**Search over biaxial strain in the (0001) plane for a chosen elastic constant C33 of GaBSbAs (R3m)**

The task is to find the biaxial strain in the (0001) plane at which GaBSbAs (R3m) has an elastic constant C33 of 186.61 GPa, to within 0.80 GPa. I use PBEsol in Quantum ESPRESSO for the runs. Runs are possible at 0, +0.8, +1.6 and +2.4 %, and at no settings outside this list.

At 0 %, the first calculation yields 192.30 GPa. Because the first run, at the end of the range, gave a value that was too high, I could only move in one direction. I chose +1.6 % and obtained 180.76 GPa. Drawing a straight line through the last two points, I expect the target at about +0.79 %. The run at +0.8 %, the nearest setting, gives 186.67 GPa. The search is complete after three runs, as the result falls within the tolerance.